Among 14 crystals of space group R3m, we search for one with a maximum zone-centre phonon frequency without LO shift of 541.40 cm⁻¹ within 10.00 cm⁻¹. Candidates are computed one by one using MACE-MPA-0 in MACE. For each candidate, the bulk modulus from earlier calculations is shown below.

| candidate | bulk modulus (GPa) |
|---|---|
| SrCaRh3O8 | 107 |
| Co2NiCu2 | 169 |
| SiPb3 | 35 |
| YCuSeO | 76 |
| Ni3Sn2IN | 56 |
| AlIn4As3P2 | 63 |
| Ge2TeSe | 30 |
| Al2Ga3Bi2P3 | 54 |
| NbVSiC | 176 |
| Si5Sn3 | 71 |
| WGeC2 | 186 |
| Co2NiRuSi8 | 172 |
| Li2CdSi2Sn | 46 |
| TiTaSiC | 166 |

For crystals of space group R3m, earlier results show that a higher bulk modulus mostly goes with a higher maximum zone-centre phonon frequency without LO shift. This trend guides the choice of the next candidate. The calculation for Si5Sn3 comes first and returns 407.99 cm⁻¹. Since the value is too low, SrCaRh3O8 is tried next, having a higher bulk modulus of 107 GPa. It yields 546.79 cm⁻¹. Since this agrees with the target of 541.40 cm⁻¹, the search ends with this crystal.